Using Quantum ESPRESSO 7.5 with PBEsol, we determine the strain along [001] under uniaxial stress at which the Debye temperature of Ca3SbN (Pm-3m) comes to 431.44 K, allowing a tolerance of 0.60 K. Runs are limited to 0, +1.2, +2.4 and +3.6 %, and no intermediate settings are available.

The initial calculation at 0 % yields 435.44 K. At the extreme setting used first, the value was too high. Settings on one side are therefore the only ones left, and +2.4 % was tried next. It gave 427.40 K. A linear estimate from the last two results places the target near +1.2 %. We therefore run at +1.2 %, the closest available setting, and obtain 431.60 K. The target value is thus reached within the tolerance, and the search ends at this point.